The goal is to find the strain along [11-20] under uniaxial stress that brings the band gap of Si3N4 (P6_3/m) to 5.69 eV, with a tolerance of 0.01 eV. Each run is an r2SCANh calculation in VASP 6.6.1. Before these calculations, all structures were relaxed with r2SCAN. You can only run the calculation at the following settings: -2.25, -1.5, -0.75 and 0 %.

The first run, at 0 %, gives 5.77 eV. Our first run sat at the end of the range of settings, and its value came out too high. Only settings on one side remain, so we try -0.75 % next, which gives 5.73 eV. A straight line through the last two runs reaches the target at about -1.50 %. The nearest available setting is -1.5 %, which gives 5.69 eV. That meets the target of 5.69 eV within the tolerance, and the search ends.

The table below lists all the runs described above, in the order in which they were made.

| strain (%) | band gap (eV) |
|---|---|
| 0 | 5.77 |
| -0.75 | 5.73 |
| -1.5 | 5.69 |